# Finding the right biaxial strain in its plane for a chosen minimum optical phonon frequency in TiS2 (single layer)

Calculations with r2SCAN, run in VASP, are used here to find the biaxial strain in its plane that brings the minimum optical phonon frequency of TiS2 (single layer) to 125.0 cm⁻¹ within 0.9 cm⁻¹. Not every setting is open to calculation. Runs can be carried out at 0, +1, +2 and +3 % only.

The search opens at 0 %, with a result of 136.3 cm⁻¹. With the first run at a limit of the range and its value too high, the remaining candidates all lie on one side. Trying +2 % next gives 124.9 cm⁻¹. With that, the target of 125.0 cm⁻¹ is met within the tolerance after two runs. For exactly 125.0 cm⁻¹, interpolation between the runs gives a setting of about +1.98 %.